Which of these 12 crystals of three elements has a density of 3.56 g/cm³, within 0.20 g/cm³? We calculate the density one candidate at a time, using PBEsol in GPAW. The search starts from the known mean atomic mass of each crystal, listed here.

| candidate | structure | mean atomic mass (u) |
|---|---|---|
| HfGeO4 | I4_1/a | 52.52 |
| K2SnF6 | P-3 | 34.54 |
| Ge2SnN4 | R3m | 45.71 |
| Sr3SeO2 | I4/mmm | 62.30 |
| GaTlSb2 | P4/mmm | 129.41 |
| ZrTa7Si8 | Pmmm | 98.91 |
| AuSbSe2 | P3m1 | 119.17 |
| CaHF | P4/nmm | 20.03 |
| AlB2N3 | Cc | 15.10 |
| MgSiN2 | P3m1 | 20.10 |
| MgAg3C | Pm-3m | 71.99 |
| Cu3SbP | P-6m2 | 68.67 |

For crystals of three elements, earlier results show a trend: those with a higher mean atomic mass mostly have a higher density. The search uses this. We start with AlB2N3. Result: 2.81 g/cm³. Too low. We choose CaHF, with a higher mean atomic mass of 20.03 u. It gives 2.53 g/cm³. CaHF breaks the rule of thumb. Its result is further from the target, so the mean atomic mass alone is not enough. The search continues. As the value falls short of the target, a crystal with a higher mean atomic mass is chosen next. This is K2SnF6, at 34.54 u, and the result is 3.70 g/cm³. That matches the target of 3.56 g/cm³. This is the crystal sought.